**Matching a required bulk modulus within crystals that contain silver**

Goal: among 9 crystals that contain silver, find one with a bulk modulus of 43 GPa within 5 GPa. The bulk modulus is computed with MACE-MPA-0+D3(BJ) in MACE for one candidate after another.

From earlier calculations I already have the volume per atom of every candidate. They are listed here.

```
candidate     structure  volume per atom (Å³)
Ag2HgSiTe3Se         Cm                29.587
Ca3Ag3As2P        P-62m                20.291
ScAlAg2O4         P-6m2                12.530
NbAg3Te3Se          R3m                30.443
CaAgPO4            Cmcm                13.005
AlAgPt3O8           R3m                11.832
MgAg2GeS4          Aem2                22.027
AgIO4             I-42m                16.380
AgI            wurtzite                34.461
```

Earlier results for crystals that contain silver show that those with a larger volume per atom mostly have a lower bulk modulus. This relation guides the choice among the candidates.

For AlAgPt3O8, the first candidate, I get 150 GPa. That is too high, so the next candidate should have a larger volume per atom. I chose NbAg3Te3Se, whose volume per atom is 30.443 Å³. It gives 26 GPa. A straight line through the last two results puts the target at a volume per atom of about 27.891 Å³. Of the remaining candidates, Ag2HgSiTe3Se comes nearest (29.587 Å³), and it gives 42 GPa. The result meets the target value 43 GPa, so this is the crystal I was looking for.